Worked solution: matching the maximum atomic spin moment of TaCrN2 (P4/mmm) by choice of biaxial strain in the (001) plane

Problem: at which biaxial strain in the (001) plane does the maximum atomic spin moment of TaCrN2 (P4/mmm) reach 2.08 μB, within 0.01 μB? I answer this with LDA calculations in FLEUR. Before these calculations, I relaxed the crystal structures with PBEsol. Only the following settings can be computed: 0, +1.5, +3 and +4.5 %.

Starting at +3 %, I get 2.27 μB. Too high. I need a second run to see which way to move, and at +1.5 % I obtain 2.17 μB. A straight line through the last two runs reaches the target at about +0.2 %. The nearest available setting is 0 %, which gives 2.08 μB. With this I have met the target of 2.08 μB after three runs.

For reference, here are all the runs described above, in the order they were carried out.

```json
[
  {"strain (%)": 3, "max. spin moment of an atom (μB)": 2.27},
  {"strain (%)": 1.5, "max. spin moment of an atom (μB)": 2.17},
  {"strain (%)": 0, "max. spin moment of an atom (μB)": 2.08}
]
```